The task is to find, among 9 crystals that contain sulfur, one with a minimum direct gap of 2.530 eV (within 0.080 eV). Candidates are calculated one by one using r2SCAN in the unnamed plane-wave code.

The table below gives the mean atomic mass of each candidate, which is known beforehand.

```
candidate         mean atomic mass (u)
Li3PS4 (Pmn2_1)                     23
Li3VS4 (P-43m)                      25
Zn2BeSe2S (P3m1)                    55
Cd5Se2S3 (I-4m2)                    82
ZnBe3SeS3 (R3m)                     33
W3MoS12 (P4)                        65
MgCu2SiSe3S (Cm)                    56
Cd4Se3S (P3m1)                      90
ZnCd2S3 (C2)                        64
```

Earlier results for crystals that contain sulfur show that those with a higher mean atomic mass mostly have a smaller minimum direct gap. We use this to choose the next candidate. The first candidate is ZnCd2S3. Its minimum direct gap comes out at 1.794 eV. Since the result is too low, we turn to ZnBe3SeS3, which has a lower mean atomic mass (33 u). It gives 3.307 eV. Drawing a straight line through the last two results, the target should lie near a mean atomic mass of 49 u. The closest remaining candidate is Zn2BeSe2S (55 u), which gave 2.534 eV. This is the crystal we were looking for, so the search stops here.